Among 12 crystals of space group Pa-3, a crystal with an elastic constant C11 of 399.3 GPa, within 10.0 GPa, was sought. Candidates were calculated one after another using MACE-MPA-0 in MACE. Earlier calculations had already given volume per atom for every candidate. These values are listed below.

| candidate | volume per atom (Å³) |
|---|---|
| HfO2 | 11.516 |
| ZrS2O6 | 17.304 |
| PtP2 | 15.945 |
| PdSe2 | 20.415 |
| IrO2 | 10.179 |
| PtAs2 | 18.385 |
| AlP | 19.312 |
| PtSb2 | 23.448 |
| HfS2O6 | 16.609 |
| AlN | 10.109 |
| NbO2 | 11.237 |
| RuO2 | 10.025 |

Candidates were picked using a trend seen in earlier results for crystals of space group Pa-3, where those with a larger volume per atom mostly showed a lower elastic constant C11. Starting with RuO2, the result was 448.6 GPa. Since the last result exceeded the target, HfO2 was tried next, as its volume per atom of 11.516 Å³ was larger. It gave 413.3 GPa. To bring the value down toward the target, PtP2 was taken next for its larger volume per atom of 15.945 Å³. The result was 392.1 GPa. Its result lay close enough to the target of 399.3 GPa, so this was the crystal that was looked for.